Among 14 crystals that contain germanium, the aim was to find one whose band gap is 2.49 eV, give or take 0.20 eV. Each candidate was calculated in turn with PBE+D3(BJ), using GPAW. I should mention that the crystal structures were relaxed beforehand with PBE, not with the method used here. The mean atomic mass of every candidate is already known and is listed below.

| candidate | mean atomic mass (u) |
|---|---|
| Zn3Ga2GeO8 (Cm) | 38 |
| GeSnO4 (P2_12_12) | 43 |
| Si2GeO6 (C2) | 25 |
| Ca2Hg3Ge (R-3m) | 126 |
| Si2GeO6 (C222) | 25 |
| GeC (wurtzite) | 42 |
| GeSn4Pb3 (Pm) | 146 |
| Ce2Al2SiGe (Imm2) | 72 |
| Si3GeO8 (C2/m) | 24 |
| Si5GeP8 (Pm) | 33 |
| ZnGeO3 (C2/c) | 37 |
| Si2GeSnO8 (Pm) | 31 |
| Li2GeS3 (Cc) | 30 |
| GePb2C (P3m1) | 125 |

I chose candidates with one trend in mind: in earlier results for crystals that contain germanium, those with a higher mean atomic mass tend to have a smaller band gap.

The search began with Zn3Ga2GeO8, giving 0.94 eV.

Too low, so I moved to a crystal with a lower mean atomic mass, namely Si3GeO8 (24 u), which gave 3.55 eV.

Going by a straight line through the last two results, the target should lie at a mean atomic mass near 30 u. I chose Li2GeS3 (30 u), the closest of those not yet tried, and got 2.39 eV.

This crystal fits the target, so no further candidates needed checking.